Films with (11-20) faces: screening by electron affinity

Among 14 films with (11-20) faces, the one with an electron affinity of 3.9 eV, within 0.1 eV, is sought. Candidates are calculated one after another with PBE, using CP2K. Before these calculations, the structures had been relaxed with PBEsol. Earlier calculations give the following values of band gap for the candidates.

\begin{tabular}{lrrr}
\hline
candidate & crystal structure & film & band gap (eV) \\
\hline
AlBP2(11-20) & P3m1 & 3.5 Å & 1.2 \\
GaAlSb2(11-20) & P3m1 & 6.5 Å & 0.4 \\
Cd4HgSe4S(11-20) & R3m & 8.6 Å & 1.3 \\
SiGe3(11-20) & P3m1 & 9.9 Å, H-capped & 1.2 \\
Cs2NaBr3(11-20) & P-3m1 & 4.7 Å & 4.1 \\
Ga2AsN(11-20) & R3m & 3.6 Å & 2.1 \\
Cd5Te2SeS2(11-20) & R3m & 8.7 Å & 1.4 \\
InBP2(11-20) & R3m & 3.6 Å & 1.2 \\
CaLi4MgSi2(11-20) & R3m & 6.7 Å & 0.2 \\
La2ScAlO6(11-20) & R-3 & 8.3 Å & 3.6 \\
Al2AsP(11-20) & P3m1 & 15.7 Å & 1.6 \\
Na4TlBrCl4(11-20) & R-3m & 4.1 Å & 4.2 \\
CaMgTe2(11-20) & P3m1 & 4.7 Å & 2.2 \\
SiGe5C2(11-20) & P3m1 & 3.6 Å & 0.4 \\
\hline
\end{tabular}

Earlier results for films with (11-20) faces show that a larger band gap mostly goes with a smaller electron affinity. This tendency guided the choice of candidates.

1. The search begins with Ga2AsN(11-20), which gives 3.4 eV.
2. The result lies below the target, so Cd5Te2SeS2(11-20), whose band gap is smaller at 1.4 eV, is calculated next. It yields 3.9 eV.

As the result lies within the tolerance, the search ended with this crystal.